Which of 8 crystals of three elements has a density of 9.3 g/cm³ within 0.3 g/cm³ is determined by PBEsol calculations in VASP 6.6.1, one candidate at a time. The table lists the known mean atomic mass of every candidate.

```json
[
  {"candidate": "Nb5CrGa2", "structure": "P-4m2", "mean atomic mass (u)": 82},
  {"candidate": "Ti2CN", "structure": "Pnnm", "mean atomic mass (u)": 30},
  {"candidate": "Ce2AuO4", "structure": "I4/mmm", "mean atomic mass (u)": 77},
  {"candidate": "MgAl2O4", "structure": "R3m", "mean atomic mass (u)": 20},
  {"candidate": "Fe3Co3Pt2", "structure": "Pmmm", "mean atomic mass (u)": 92},
  {"candidate": "InBN2", "structure": "R-3m", "mean atomic mass (u)": 38},
  {"candidate": "HfNbO4", "structure": "P2_12_12", "mean atomic mass (u)": 56},
  {"candidate": "ZrHfPt4", "structure": "F-43m", "mean atomic mass (u)": 175}
]
```

For crystals of three elements, earlier results show mean atomic masses and densities rising together in most cases, and the choice of candidates follows this.

The density of InBN2, the first candidate, comes out as 7.2 g/cm³.

The result is too low. Next is HfNbO4, whose mean atomic mass is higher (56 u), giving 7.8 g/cm³.

A straight line through the last two results puts the target at a mean atomic mass of about 101 u. Of those left, Fe3Co3Pt2 comes nearest (92 u) and gives 12.6 g/cm³.

Linear estimation from the last two results suggests a mean atomic mass near 67 u. Among the remaining crystals, Ce2AuO4 with 77 u is closest and gives 9.1 g/cm³.

This lies within tolerance, so this crystal is the one sought.